The density of states near the Fermi level of crystals that contain carbon: a targeted search

Among 13 crystals that contain carbon, we seek one whose density of states near the Fermi level equals 0.83 states/eV per atom within 0.03 states/eV per atom. The density of states near the Fermi level is computed with RPBE in PySCF 2.15.1, for a single candidate per run. We took the crystal structures from an earlier relaxation with PBE.

For every candidate, the mean atomic mass is known beforehand. It is given in the following table.

```json
[
  {"candidate": "Si2Ge3C3", "structure": "P3m1", "mean atomic mass (u)": 38.8},
  {"candidate": "SiC", "structure": "NiAs type", "mean atomic mass (u)": 20.0},
  {"candidate": "Mn3ZnC", "structure": "Pm-3m", "mean atomic mass (u)": 48.4},
  {"candidate": "SiC", "structure": "WC type", "mean atomic mass (u)": 20.0},
  {"candidate": "TaNbC2", "structure": "P-6m2", "mean atomic mass (u)": 74.5},
  {"candidate": "HfW3C4", "structure": "P-43m", "mean atomic mass (u)": 97.3},
  {"candidate": "TaC", "structure": "P6_3/mmc", "mean atomic mass (u)": 96.5},
  {"candidate": "Ge3Sn2C3", "structure": "P3m1", "mean atomic mass (u)": 61.4},
  {"candidate": "CoCuC2", "structure": "Amm2", "mean atomic mass (u)": 36.6},
  {"candidate": "Mn3SnC", "structure": "Pm-3m", "mean atomic mass (u)": 59.1},
  {"candidate": "Si3C", "structure": "R3m", "mean atomic mass (u)": 24.1},
  {"candidate": "TiC", "structure": "P6_3/mmc", "mean atomic mass (u)": 29.9},
  {"candidate": "Ge3C", "structure": "P3m1", "mean atomic mass (u)": 57.5}
]
```

Previous results for crystals that contain carbon suggest a rule we can use here: a higher mean atomic mass mostly comes with a higher density of states near the Fermi level. We pick candidates accordingly.

We begin with SiC (WC type). Result: 0.29 states/eV per atom.

That is too low, so a crystal with a higher mean atomic mass is next: TaNbC2, with a mean atomic mass of 74.5 u. It gives 0.84 states/eV per atom.

Hence this crystal is the one we set out to find, and the search ends.